This section describes a search for the strain along [010] under uniaxial stress that brings the minimum direct gap of YTaPb2O6 (Amm2) to 2.811 eV, with a tolerance of 0.007 eV. All runs use PW91 in SIESTA. No setting other than 0, +1.5, +3 and +4.5 % can be used in a run.

The initial setting is 0 %, for which the calculation gives 2.954 eV. With the first run made at a limit of the range and its value too high, settings on only one side are left for consideration. +3 % is selected next. The result is 2.874 eV.

The last two runs are joined by a straight line, which meets the target at roughly +5.4 %. A run at +4.5 %, the nearest available setting, yields 2.810 eV. This result is accepted as within the tolerance, and the search is concluded.